A search of crystals of space group Imma that contain tungsten for a target density

Here we search 12 crystals of space group Imma that contain tungsten for one with a density of 13.35 g/cm³, accepting a deviation of 0.20 g/cm³. The calculations, made one candidate at a time, use PBE in VASP. The following table lists the known mean atomic mass of each crystal.

```
candidate  mean atomic mass (u)
TaWC2                      97.2
ZrVW                      108.7
WMo                       139.9
TaW                       182.4
HfCrW                     138.1
TiVW                       94.2
HfWC2                      96.6
HfTaW                     181.1
HfMnW                     139.1
TiW                       115.9
ScVW                       93.2
W2Si3Ge                    87.4
```

It helps to know a trend seen in earlier results for crystals of space group Imma that contain tungsten: a higher mean atomic mass usually comes with a higher density. We rely on this trend when picking candidates.

Our starting candidate is ZrVW, whose density is found to be 10.24 g/cm³. The result lies below the target. We therefore turn to WMo, which has a higher mean atomic mass of 139.9 u, and obtain 14.54 g/cm³. A linear estimate from the last two results suggests a mean atomic mass of roughly 131.3 u. Among those left, HfCrW is the nearest, at 138.1 u. Its result is 13.78 g/cm³. The result exceeds the target. Following the rule of thumb, we move to a lower mean atomic mass and calculate TiW, whose mean atomic mass is 115.9 u. The result is 11.79 g/cm³. At this point the search has no crystal to propose. With 13.35 g/cm³ as the goal, the results so far and the rule we followed indicate a mean atomic mass between 115.9 u and 138.1 u for the wanted crystal. None of the remaining candidates has a value in that range. For reference, the closest result was that of HfCrW, at 13.78 g/cm³.